Al2In2P3N (Pmm2): the strain along [010] under uniaxial stress is sought at which the transverse strain equals −0.679 % within 0.080 %. Runs use r2SCAN in the unnamed code. The available settings are limited to -3, -1.5, +1.5 and +3 %.

The search begins at +3 %, with a result of −0.837 %.

Current result: too low. Because a crystal that is stretched in one direction usually shrinks across it, the search moves to −1.5 %. Result: 0.409 %.

The target lies between the results at −1.5 % and +3 %. Next run at +1.5 %, between the two: −0.416 %.

No setting meets the tolerance. The target −0.679 % lies between the results of the neighbouring settings +1.5 % and +3 %, but neither is close enough. The closest is +3 %, at −0.837 %. Linear interpolation between the two reaches the target at about +2.4 %.